## Tuning the band gap of GeTe2O6 (P2_1/c) by strain along [001] under uniaxial stress

To determine the strain along [001] under uniaxial stress that gives GeTe2O6 (P2_1/c) a band gap of 6.109 eV (within 0.006 eV), I performed calculations with GLLB-SC in GPAW 26.7.0. The atomic positions and cell shapes are those obtained by an earlier relaxation with PBEsol. Calculations are available only at the following settings: 0, +1, +2 and +3 %.

The first run, at 0 %, gives 5.995 eV. I began at one end of the range of settings, and the result there was too low. All remaining candidates lie on the opposite side, so the second run uses +1 %. It gives 6.025 eV. From the last two runs, a linear estimate puts the target at roughly +3.8 %. At +3 %, the nearest available setting, the result is 6.105 eV. This lies within the tolerance of the target, so I end the search here, after three runs.